**Determination of the strain along [001] under uniaxial stress at which BaCl2 (fluorite) attains a prescribed mean nearest-neighbour distance**

For BaCl2 (fluorite), the strain along [001] under uniaxial stress is sought at which a mean nearest-neighbour distance of 3.171 Å is obtained, with a tolerance of 0.001 Å. All runs were carried out with PET-MAD-S 1.6 in UPET 0.3.1. Runs are possible at -1.5, -0.75, 0, +0.75 and +1.5 % only, and no other settings were considered.

A first run at 0 % gives 3.178 Å. The last value was found to be too high. This points to the side of -1.5 %, because stretching a crystal usually moves its atoms apart, and a value of 3.171 Å was obtained with that setting. Since the deviation from 3.171 Å is within the tolerance, this setting was accepted and the search was terminated after two runs.